This section looks at the band gap of HfTi2Pb3O9 (P-3m1). We look for the biaxial strain in the (10-10) plane where it equals 2.03 eV, within 0.01 eV. All runs use PBE in GPAW. Only the following settings are possible for the runs: -3, -2, -1 and 0 %.

We start at 0 %. The result is 2.14 eV. The search started at one end of the range, and the result was too high. That leaves only the settings on one side. I chose −2 % for the next run. The result was 2.03 eV. That is close enough to the target of 2.03 eV. The search stops here.